We have 12 films that contain carbon, and we want the one whose minimum direct gap comes to 0.8 eV, give or take 0.2 eV. Each candidate gets its own PBE calculation in VASP 6.6.1.

Earlier calculations give us the mean nearest-neighbour distance of every candidate, as listed here:

\begin{tabular}{lrrr}
\hline
candidate & crystal structure & film & mean nearest-neighbour distance (Å) \\
\hline
GePb3C2(11-20) & P3m1 & 4.0 Å & 2.32 \\
LiBC5(010) & Amm2 & 11.5 Å & 1.53 \\
Li2CO3(001) & C2/c & 8.7 Å & 1.50 \\
KCaCO3F(11-20) & P-6m2 & 10.3 Å & 1.79 \\
CaCN2(11-20) & R-3m & 5.6 Å & 1.52 \\
TiSiC2(11-20) & P3m1 & 6.5 Å & 1.87 \\
Cs2PtC2(11-20) & P-3m1 & 5.8 Å & 2.16 \\
Cs2C2SN2O(100) & – & 8 Å, O at the surface & 1.76 \\
Si2SeC2O7(010) & – & 8 Å, Se at the surface & 1.47 \\
SiCO4(010) & – & 8 Å, O at the surface & 1.41 \\
CaMgC4(010) & Cm & 7.4 Å & 1.61 \\
Si2CN4(100) & Aea2 & 5.5 Å & 1.47 \\
\hline
\end{tabular}

We can use a trend from earlier results: among films that contain carbon, when the mean nearest-neighbour distance goes up, the minimum direct gap mostly goes down. So when the minimum direct gap should be smaller, we pick a candidate whose mean nearest-neighbour distance is larger.

We start with Cs2PtC2(11-20), and its minimum direct gap comes out as 1.1 eV. The result exceeds the target. The next choice, GePb3C2(11-20), has a larger mean nearest-neighbour distance of 2.32 Å and gives 0.6 eV. That settles it: this is the crystal we were looking for, found after two runs.